# Finding the strain along [001] under uniaxial stress for a set density in TaC (rock salt)

Runs with PBEsol in VASP 6.6.1 determine the strain along [001] under uniaxial stress at which TaC (rock salt) has a density of 14.42 g/cm³, within 0.03 g/cm³. Runs are possible at -1.5, 0, +1.5 and +3 % only.

The first run, at 0 %, gives 14.61 g/cm³. The value so far is too high. Since stretching a crystal usually lowers its density, the search moves to +3 %, which gives 14.28 g/cm³. The last two runs, joined by a straight line, point to about +1.7 %. The search takes +1.5 %, the nearest available, and obtains 14.44 g/cm³. With this result inside the tolerance, the search concludes after three runs.